**A screen of crystals of space group P2_1 by density**

This part of the data set asks which of 14 crystals of space group P2_1 has a density of 3.0 g/cm³, within 0.3 g/cm³. The density is calculated for one candidate at a time with r2SCAN in VASP 6.6.1. The following table shows the mean atomic mass of all candidates, known in advance.

```
candidate   mean atomic mass (u)
Al4AgAu2Pt                 100.6
Al2CoNi                     42.9
Ge4SnC                      70.2
MgCd2Se2S                   73.2
WTeO6                       50.9
TaAlO4                      45.3
HfNbO4                      55.9
AlPO4                       20.3
Mg2SiGeN4                   25.7
Pt2AsN3                     84.5
Rb2B2SeS5                   43.2
GaRu2P                      75.7
TiSiN2O                     24.0
CoPtSiGe                    88.7
```

The choice of candidates is guided by earlier results for crystals of space group P2_1. In these, a higher mean atomic mass has mostly come with a higher density. For the first candidate, MgCd2Se2S, the calculation gives 4.5 g/cm³. Too high, so the next choice is HfNbO4, whose mean atomic mass is lower (55.9 u). The result is 8.3 g/cm³. The result for HfNbO4 moved away from the target, against the rule of thumb. So the mean atomic mass is not all that counts, and the search continues. To bring the result down, the search picks a crystal with a lower mean atomic mass: AlPO4 (20.3 u). It gives 2.2 g/cm³. By a linear estimate from the last two results, the target corresponds to a mean atomic mass near 25.0 u. The closest remaining candidate is Mg2SiGeN4 (25.7 u), which yields 3.8 g/cm³. A linear estimate from the last two results places the target near a mean atomic mass of 23.0 u. The closest remaining candidate is TiSiN2O, at 24.0 u. It gives 2.8 g/cm³. It matches the target of 3.0 g/cm³, so the search ends here.